This memo tracks a search over 11 films with (101) faces that contain oxygen. Target band gap: 0.961 eV, within 0.200 eV. Runs use r2SCAN in VASP, one crystal at a time.

Earlier runs already give the mean nearest-neighbour distance for all candidates. See the table.

```
candidate     crystal structure    film  mean nearest-neighbour distance (Å)
CaWO4(101)               I4_1/a   9.5 Å                                1.885
Bi2SeO2(101)             I4/mmm  11.1 Å                                2.342
NaReO4(101)              I4_1/a   9.8 Å                                1.849
GeO2(101)                rutile   7.3 Å                                1.786
Hf2N2O(101)              I4/mmm   3.7 Å                                1.977
TeO2(101)              P4_12_12  12.2 Å                                1.885
PtO(101)               P4_2/mmc   8.0 Å                                2.010
SnO2(101)                rutile   8.0 Å                                2.030
CuO(101)               P4_2/mmc  15.1 Å                                1.896
Bi2TeO2(101)             I4/mmm  11.4 Å                                2.395
ZrGeO4(101)              I4_1/a   8.8 Å                                1.819
```

Earlier results for films with (101) faces that contain oxygen show that a larger mean nearest-neighbour distance mostly goes with a smaller band gap. This guides the choice.

1. First candidate: Hf2N2O(101). Its band gap is 3.418 eV.
2. Above target. Next candidate: Bi2SeO2(101), whose mean nearest-neighbour distance is larger at 2.342 Å. Result: 1.783 eV.
3. Too high. Next is a crystal with a larger mean nearest-neighbour distance: Bi2TeO2(101), at 2.395 Å. It gives 0.856 eV.

This is the crystal in question, and the search is done.